**Finding the strain along [100] under uniaxial stress that gives Si2GeC (Cm) its wanted uniaxial stress**

At which strain along [100] under uniaxial stress does the uniaxial stress of Si2GeC (Cm) reach 1.8 GPa, within 0.4 GPa? Calculations with PBEsol in VASP answer this. Only the settings -2.4, -1.2, +1.2 and +2.4 % are available for a run, and the search stays within them.

The search begins at +2.4 %, which gives 3.3 GPa.

At this point the value is too high. The next run uses -1.2 %, because more stretching needs more tensile stress, and it gives -2.5 GPa.

A linear estimate from the last two runs puts the target near +1.5 %. We run the nearest available setting, +1.2 %, and obtain 1.9 GPa.

The result falls within the tolerance, which completes the search.

The next table sums up the runs in the order in which the text describes them.

| strain (%) | uniaxial stress (GPa) |
|---|---|
| 2.4 | 3.3 |
| -1.2 | -2.5 |
| 1.2 | 1.9 |